This section follows a search for the biaxial strain in the (001) plane that gives Si3SnO8 (Immm) a mean nearest-neighbour distance of 1.7888 Å, within 0.0020 Å, the mean nearest-neighbour distance being calculated with PBE in VASP 6.6.1. Runs are possible at no settings other than -3, -2, -1 and 0 %, so the question can be answered only to within the spacing of this set.

We begin at 0 %, where the calculation gives 1.8133 Å. It is known that stretching a crystal usually moves its atoms apart. With the current value too high, this fixes the side on which the search must continue, and the run with -2 % returned 1.7883 Å. This meets the target 1.7888 Å within the tolerance, which concludes the search after two runs.